**Target mean nearest-neighbour distance of GaAs (zinc blende) and the corresponding biaxial strain in the (001) plane**

The task is to find the biaxial strain in the (001) plane at which the mean nearest-neighbour distance of GaAs (zinc blende) reaches 2.43 Å, to within 0.01 Å. Calculations with Tersoff in LAMMPS 22 Jul 2025 are used to answer it. Only the settings -1.5, 0, +1.5 and +3 % are available for calculation.

At 0 % the result is 2.45 Å. With the current result too high, the search moves to −1.5 %, because stretching a crystal usually moves its atoms apart. The new value is 2.43 Å. That is close enough to the target, and the search stops at this point.